At what thickness of a film with (001) faces does the mean nearest-neighbour distance of W2MoSi6 (Immm) reach 2.5562 Å, within 0.0020 Å? Calculations with PBE in VASP answer this. Each run must use one of the listed settings. These are 4.8, 9.7, 14.5 and 19.4 Å.

At 14.5 Å, the first run gives 2.5862 Å.

Above target. To learn which way to move, a second run is made at 9.7 Å. It gives 2.5719 Å.

Right direction, too short a step. We go on to 4.8 Å and get 2.5568 Å.

This is within the tolerance. The search ends.